To find the strain along [100] under uniaxial stress at which CaCoO2 (P4/mmm) has a uniaxial stress of -1.83 GPa, within 0.40 GPa, a series of rigid-ion Morse calculations was run in LAMMPS. Only the settings -2, -1, +1 and +2 % were available for the runs.

Starting from -2 %, the first result is -4.14 GPa. At this point the result is too low. It is known that more stretching needs more tensile stress. This points the search toward -1 %, where the value is -1.96 GPa. That value is close enough to the target of -1.83 GPa, and no further runs are needed.